# Finding the biaxial strain in the (100) plane that gives Ta3WC2N2 (Cm) a chosen mean nearest-neighbour distance

We want the mean nearest-neighbour distance of Ta3WC2N2 (Cm) at 2.217 Å, within 0.002 Å. Calculations with PET-OMAD-S in UPET tell us which biaxial strain in the (100) plane achieves this. We treat the settings as a discrete list: -2.4, -1.2, 0, +1.2 and +2.4 %. A run at any value outside this list is not possible.

The first run, at 0 %, gives 2.196 Å.

The last value is too low, and stretching a crystal usually moves its atoms apart. So we step to +2.4 %, where the calculation returns 2.217 Å. This result meets the target within the tolerance, and the search ends.